Searching among crystals of space group C2/c that contain oxygen for a set value of density

The question is which of 11 crystals of space group C2/c that contain oxygen has a density of 8.03 g/cm³, within 0.20 g/cm³. The density is calculated one candidate at a time with SevenNet-0 in SevenNet. The known mean atomic mass of each candidate is given in the following table.

| candidate | mean atomic mass (u) |
|---|---|
| Al2Si2O7 | 20.2 |
| Li6Hf2O7 | 34.0 |
| FeTeO4F | 38.1 |
| RbBiO2 | 81.6 |
| K2CO3 | 23.0 |
| GeO2 | 34.9 |
| Al2Ge2O7 | 28.3 |
| Ba2TeO5 | 60.3 |
| CeHfO4 | 63.8 |
| FeSbO2F2 | 41.3 |
| AlAuO3 | 54.4 |

For crystals of space group C2/c that contain oxygen, earlier results link the mean atomic mass and the density. Where the mean atomic mass is higher, the density is mostly higher. This guides the selection.

1. First, GeO2 is calculated. The result is 3.47 g/cm³.
2. The result falls short of the target. So we choose CeHfO4, whose mean atomic mass is higher at 63.8 u. Its result is 8.17 g/cm³.

The tolerance is met by this crystal. The search took two runs in total.